At which biaxial strain in the (001) plane does the strain normal to the plane of Sr2TiSnO6 (Fm-3m) come to 1.88 %, within 0.20 %? Calculations with rigid-ion Morse, carried out in LAMMPS, are used to answer this. Calculations can be carried out only at the following settings: -2, -1, +1 and +2 %.

Starting at +2 %, the calculation gives −1.55 %. The current value is too low. It is known that a crystal that is stretched in a plane usually gets thinner across it, so the search continues with −1 %, which yields 0.87 %. A straight line through the last two runs reaches the target at about −2.3 %. The nearest available setting is −2 %, which gives 1.80 %. This is within the tolerance, and the search ends here.